The aim is to find the biaxial strain in the (001) plane that brings the in-plane stress of WB4 (Immm) to -10.55 GPa, to within 1.00 GPa. Each run is a calculation with PBEsol in the unnamed code. Calculations are available only at -1.5, -0.75, +0.75 and +1.5 %.

At -0.75 %, the first calculation gives -5.33 GPa. So far the value is too high. It is known that more stretching needs more tensile stress, and this points to -1.5 % as the next setting. The calculation there gives -11.07 GPa. With -11.07 GPa at -1.5 %, the target is met. The search needed two runs.